The aim was to find, among 10 crystals that contain selenium, a crystal whose density equals 2.992 g/cm³ to within 0.200 g/cm³. Each candidate was calculated in turn using MACE-MPA-0 in MACE.

For each candidate the mean atomic mass is already available, and the values are listed below.

| candidate | mean atomic mass (u) |
|---|---|
| Cs2Y2Hg2Se3S3 (Cm) | 98.16 |
| HfSn3Se8 (Cmmm) | 97.20 |
| Rb2CdSe2O6 (R-3m) | 48.84 |
| IrSbSe (P2_13) | 130.98 |
| Ca2TeSe (P4/nmm) | 71.68 |
| Pd4Te7Se (R3) | 116.49 |
| Pt4Se3S5 (Cm) | 98.13 |
| Ge3SnTe2Se2 (C2/m) | 93.72 |
| BeSeO4 (I-4) | 25.33 |
| Ag3AsSe3 (R3c) | 90.78 |

The selection relied on a trend seen in earlier results for crystals that contain selenium, in which a higher mean atomic mass usually accompanies a higher density. Rb2CdSe2O6 was calculated first, with a density of 4.467 g/cm³. With the result above the target, the search moved to BeSeO4, whose mean atomic mass is lower at 25.33 u, and obtained 3.087 g/cm³. This crystal thus satisfies the target of 2.992 g/cm³ and concludes the search.